Target: a maximum atomic spin moment of 3.41 μB (tolerance 0.01 μB) for FeCl3 (ReO3 type), to be reached by adjusting the pressure. Method PBEsol, code VASP 6.6.1. No settings other than 0, 2, 4, 6 and 8 GPa can be run.

The search begins at 2 GPa, which gives 3.50 μB.
Since one run cannot show the direction, and the value is above the target, the next run is at 4 GPa. It yields 3.46 μB.
A linear estimate from the last two runs puts the target near 6.5 GPa. The next run is at 6 GPa, the closest setting available, and gives 3.42 μB.
This matches the target within tolerance. Three runs in total.